Aim: find the strain along [001] under uniaxial stress at which Ti4CN3 (Cmmm) has a volume per atom of 9.854 Å³, within 0.010 Å³. Method: PBE, run in Quantum ESPRESSO. The choice is restricted to 0, +1.2, +2.4 and +3.6 %.

A first run is made at +1.2 %. It gives 9.784 Å³. So far the result is too low. It is known that stretching a crystal usually gives it more volume. The search therefore moves to +2.4 %, which gives 9.850 Å³. This lies close enough to the target of 9.854 Å³, and the search stops after two runs.